Target: a density of 7.5 g/cm³ ± 0.2 g/cm³, among 10 crystals that contain germanium. Each density is calculated individually with AM05 in SIESTA.

For all candidates, the mean atomic mass is known in advance:

<table>
<tr><th>candidate</th><th>mean atomic mass (u)</th></tr>
<tr><td>Ta2V2Si7Ge (Imm2)</td><td>61.1</td></tr>
<tr><td>Si3Ge4Pb (P-43m)</td><td>72.7</td></tr>
<tr><td>SiGe2Sn3N8 (Pm)</td><td>45.8</td></tr>
<tr><td>Ta2W2Si7Ge (Imm2)</td><td>83.2</td></tr>
<tr><td>SiGe (wurtzite)</td><td>50.4</td></tr>
<tr><td>WSiGe2O8 (P3m1)</td><td>40.4</td></tr>
<tr><td>WSiGe (I4mm)</td><td>94.9</td></tr>
<tr><td>SiGePb2O8 (Pm)</td><td>53.6</td></tr>
<tr><td>TiTaSi2Ge2 (F222)</td><td>71.7</td></tr>
<tr><td>ZnGeN2 (R3m)</td><td>41.5</td></tr>
</table>

Previous results for crystals that contain germanium show mean atomic mass and density rising together in most cases, with a higher mean atomic mass usually paired with a higher density. This guides the selection.

We start with WSiGe2O8. Its density comes out as 3.0 g/cm³. Since the value is too low, we choose TiTaSi2Ge2, whose mean atomic mass is higher at 71.7 u. The result is 8.0 g/cm³. Too high. The next candidate, Ta2V2Si7Ge, has a lower mean atomic mass of 61.1 u and gives 7.4 g/cm³. The search therefore ends here, with this crystal as the one sought.